The shear strain between [1-100] and [11-20] that gives Al3AsP2 (P3m1) a chosen band gap

Calculations with PBE0, run in PySCF 2.15.1, were used to find the shear strain between [1-100] and [11-20] that brings the band gap of Al3AsP2 (P3m1) to 2.75 eV, allowing a deviation of 0.03 eV. Before these calculations, each structure was relaxed with LDA. For this question the available runs cover 0, +2.25, +4.5 and +6.75 % only.

The search begins at +6.75 %, where the result is 2.27 eV. The opening run sat at the end of the available range and fell short of the target. Only one direction is left to try, so +2.25 % follows, with a result of 2.63 eV. Taking a straight line through the previous two runs, the target falls at about +0.7 %, and the closest setting that can be used, 0 %, produces 2.77 eV. With this the result falls inside the tolerance, so no further runs are needed.

For reference, every run mentioned so far appears below, in the sequence in which it was performed.

| strain (%) | band gap (eV) |
|---|---|
| 6.75 | 2.27 |
| 2.25 | 2.63 |
| 0 | 2.77 |